A screen of films that contain aluminium by surface energy

This part of the data set asks which of 13 films that contain aluminium has a surface energy of 1.8 J/m², within 0.1 J/m². The surface energy is calculated for one candidate at a time with PET-OMat-S+D3(BJ) in UPET.

For each candidate, the mean nearest-neighbour distance is already known from previous calculations. These values are listed below.

| candidate | crystal structure | film | mean nearest-neighbour distance (Å) |
|---|---|---|---|
| Al2Ga3Sb5(11-20) | R3m | 8.7 Å | 2.660 |
| Al2PN(11-20) | R3m | 5.2 Å | 1.970 |
| ScAlIn2N4(010) | Cm | 5.2 Å | 1.963 |
| GaAlAs2(11-20) | R3m | 8.0 Å | 2.446 |
| Li3Al2GaO6(010) | C2/m | 4.3 Å | 1.864 |
| ScAl2InN4(11-20) | P3m1 | 6.6 Å | 1.922 |
| AlGaIn3As5(010) | Cm | 4.2 Å | 2.490 |
| Al2O3(0001) | R-3c | 8.8 Å | 1.799 |
| GaAlP2(100) | P-4m2 | 17.3 Å | 2.346 |
| Al2GaN3(11-20) | P3m1 | 6.2 Å | 1.840 |
| Al2GaAs3(010) | Imm2 | 12.1 Å | 2.444 |
| AlGa4Sb5(11-20) | R3m | 4.4 Å | 2.632 |
| Al2InP3(100) | I-4m2 | 4.0 Å | 2.341 |

Among films that contain aluminium, earlier results suggest that the surface energy mostly falls as the mean nearest-neighbour distance rises. The search uses this to choose the next candidate. First, Al2O3(0001) is calculated. Its surface energy is 2.0 J/m². The last result is too high, so a crystal with a larger mean nearest-neighbour distance is next: Li3Al2GaO6(010), whose mean nearest-neighbour distance is 1.864 Å. It gives 2.5 J/m². With Li3Al2GaO6(010), the result went the wrong way. This shows that the mean nearest-neighbour distance is not the only factor, and the search continues from here. To bring the result down, the search picks a crystal with a larger mean nearest-neighbour distance: Al2InP3(100) (2.341 Å). It gives 0.9 J/m². By a linear estimate from the last two results, the target corresponds to a mean nearest-neighbour distance near 2.073 Å. The closest remaining candidate is Al2PN(11-20) (1.970 Å), which yields 1.1 J/m². The last result is too low, so a crystal with a smaller mean nearest-neighbour distance is next: ScAl2InN4(11-20), whose mean nearest-neighbour distance is 1.922 Å. It gives 1.8 J/m². This is the crystal that was looked for, found after five runs.